The question is which of 16 crystals that contain boron reaches a density of 4.7 g/cm³, within 0.1 g/cm³. I compute the candidates one by one with LDA in SIESTA 5.4.2. I already have the mean atomic mass for every candidate, as listed here.

```
candidate	structure	mean atomic mass (u)
GaBSb2	C2/m	81.0
InB4Sb5	R3m	76.7
InB5As6	Amm2	51.5
BC2N	Pmm2	12.2
Al2B2SbN3	Cm	29.9
FeCoB2	I-4m2	34.1
GaIn4B3Sb8	P3m1	96.0
B2SbN3	Fmm2	30.9
TiNbB2	P4/mmm	40.6
GaBAsN	Pmm2	42.4
AlB3N4	Cm	14.4
InB3As4	P-43m	55.9
B2SbN	R3m	39.3
AlBAsN	Pmm2	31.7
Sc2B3N5	C2	19.2
GaB2SbP2	P3m1	45.8
```

For crystals that contain boron, a higher mean atomic mass has mostly gone with a higher density in earlier results, and this guided my choice.

B2SbN comes first, and its density is 5.6 g/cm³. To bring the value down, I pick Sc2B3N5, with a lower mean atomic mass (19.2 u), and get 3.8 g/cm³. The last two results, joined by a straight line, suggest a mean atomic mass of about 29.3 u. I take Al2B2SbN3 (29.9 u) as the nearest candidate left and get 3.8 g/cm³. Too low, so next comes FeCoB2 with a higher mean atomic mass of 34.1 u, giving 7.5 g/cm³. Since the value is above the target, I choose B2SbN3, whose mean atomic mass is lower at 30.9 u. Its result is 4.7 g/cm³. It matches the target of 4.7 g/cm³, so the search ends with this crystal.